Target: a volume per atom of 16.5 Å³, give or take 0.7 Å³. Candidates: 12 crystals that contain chlorine. Method: LDA in VASP, one crystal per run. Known beforehand, the mean atomic mass of the candidates:

\begin{tabular}{lrr}
\hline
candidate & structure & mean atomic mass (u) \\
\hline
Rb2ICl & R-3m & 83.32 \\
LiICl2 & R-3m & 51.19 \\
CaClF & half-Heusler & 31.51 \\
Li2BiCl5 & I4/m & 50.01 \\
Tl4BrCl3 & Pmmm & 125.47 \\
CsRbAl2BrCl5 & Imm2 & 52.95 \\
CsBa2PCl2 & P-6m2 & 84.91 \\
Li5AgCl6 & C2/m & 29.61 \\
BaCaCl2F2 & P4mm & 47.72 \\
K2SnCl6 & Fm-3m & 45.51 \\
CsRbGa2BrCl5 & Imm2 & 61.50 \\
Cu2Cl3 & R-3c & 46.69 \\
\hline
\end{tabular}

The choice is guided by earlier results for crystals that contain chlorine, in which a higher mean atomic mass mostly meant a larger volume per atom.

Starting with K2SnCl6, we get a volume per atom of 25.0 Å³. Too high, so we go to a lower mean atomic mass: Li5AgCl6 (29.61 u), which gives 16.2 Å³. That fits, so the search stops with this crystal after two runs.